We look for a crystal among 10 crystals with the cubic perovskite structure whose minimum direct gap is 1.609 eV, to within 0.100 eV. Each candidate is calculated in turn with SCAN, using GPAW 26.7.0. Structural relaxation had been done separately, with r2SCAN, prior to the calculations reported here.

The following table lists the candidates together with their known mean atomic mass.

```json
[
  {"candidate": "YAlO3", "mean atomic mass (u)": 32.78},
  {"candidate": "CsGeI3", "mean atomic mass (u)": 117.25},
  {"candidate": "PbZrO3", "mean atomic mass (u)": 69.28},
  {"candidate": "CsSnI3", "mean atomic mass (u)": 126.46},
  {"candidate": "HfPbO3", "mean atomic mass (u)": 86.74},
  {"candidate": "KTaO3", "mean atomic mass (u)": 53.61},
  {"candidate": "BaSnO3", "mean atomic mass (u)": 60.81},
  {"candidate": "CdTiO3", "mean atomic mass (u)": 41.65},
  {"candidate": "PbTiO3", "mean atomic mass (u)": 60.61},
  {"candidate": "SnPbO3", "mean atomic mass (u)": 74.78}
]
```

Since earlier results for crystals with the cubic perovskite structure show that a higher mean atomic mass mostly goes with a smaller minimum direct gap, the mean atomic mass serves as a guide in this search. For CsSnI3, the first crystal calculated, the result is 0.449 eV. This is too low, so a crystal with a lower mean atomic mass is next: SnPbO3, whose mean atomic mass is 74.78 u. It gives 3.291 eV. From a linear estimate through the last two results, the target lies near a mean atomic mass of 105.37 u. The closest remaining candidate is CsGeI3, at 117.25 u, which gives 0.549 eV. That is below the target, so we choose HfPbO3, whose mean atomic mass of 86.74 u is lower. It gives 2.799 eV. The search ends here without a match. Based on the results so far and the rule that guided the search, the wanted crystal should have a mean atomic mass between 86.74 u and 117.25 u, but none of the untried candidates falls in that range. The closest result came from CsGeI3, at 0.549 eV.